The task is to find the share of Be replaced by Al at which BeNi (CsCl type) has a basal-plane Drude plasma energy of 7.072 eV, within 0.003 eV. Calculations with PBE in VASP provide the answer. You can run the calculation only at 0, 33.3, 66.7 and 100 %.

You start at 0 % and obtain 6.375 eV.

Since the first run sits at an end of the available range and falls short of the target, the search continues on the one side that is left. The next run uses 66.7 % and gives 7.071 eV. The value is within the tolerance, and the search ends after two runs.